The aim is to set the strain along [1-100] under uniaxial stress so that WTe2 (P6_3/mmc) reaches a volume per atom of 27.1 Å³, to within 0.1 Å³. Calculations with rVV10 in VASP are used for this. Only a fixed set of settings is allowed: -0.75, 0, +0.75 and +1.5 %.

At −0.75 %, the starting point, the value is 26.7 Å³. The current value is too low. It is known that stretching a crystal usually gives it more volume. This points towards +0.75 %, which gives 26.9 Å³.

The value moved towards the target but did not reach it. So we carry on to +1.5 %. It gives 27.1 Å³. The result of 27.1 Å³ at +1.5 % is within tolerance. That took three runs in all.